Problem: at which biaxial strain in the (001) plane does the strain normal to the plane of Al2Os (I4/mmm) reach 1.1 %, within 0.1 %? We answer this with calculations using PET-OMAD-S in UPET. The calculations are limited to the settings -1.6, -0.8, +0.8 and +1.6 %.

Start with a run at +1.6 %. This gives −1.2 %. We have a value that is too low. It is known that a crystal that is stretched in a plane usually gets thinner across it. That points the search toward +0.8 %. With +0.8 % we obtain −0.6 %.

A straight line through the last two runs reaches the target at about −1.47 %. The nearest available setting is −1.6 %. It gives 1.4 %. The target lies between the results at −1.6 % and +0.8 %. So we try −0.8 %, which lies between them. It gives 0.7 %. We cannot hit 1.1 % with any available setting. The two neighbours −1.6 % and −0.8 % bracket it, but both fall outside the tolerance. The closer one is −1.6 %, which gives 1.4 %. By linear interpolation, the target corresponds to about −1.26 %.